The search concerned Cd2TeSe (P3m1): at which biaxial strain in the (0001) plane would its density be 5.33 g/cm³, within 0.01 g/cm³? It was carried out with PBE in GPAW. No settings other than 0, +0.75, +1.5 and +2.25 % could be used for the runs.

The search began at 0 %, where the value came out at 5.48 g/cm³.
The value obtained so far was too high. Since stretching a crystal usually lowers its density, the next run used +0.75 %, which gave 5.43 g/cm³.
A straight line through the last two runs reached the target at about +2.25 %. The nearest available setting was +2.25 %, which gave 5.33 g/cm³.
This lay within the tolerance of the target, and the search ended there after three runs.